At what biaxial strain in the (11-20) plane does AlP (wurtzite) get a minimum direct gap of 2.52 eV, within 0.02 eV? Calculations with r2SCAN in VASP answer that. Keep in mind that calculations could only be done for -3.6, -2.4, -1.2 and 0 %.

I began at -2.4 % and got 2.69 eV. To see which way to go from a value that is too high, a second run at -1.2 % is needed. It gives 2.83 eV. A straight line through the last two runs reaches the target at about -3.9 %. The nearest available setting is -3.6 %, which gives 2.52 eV. That matches 2.52 eV within tolerance, so the search is done.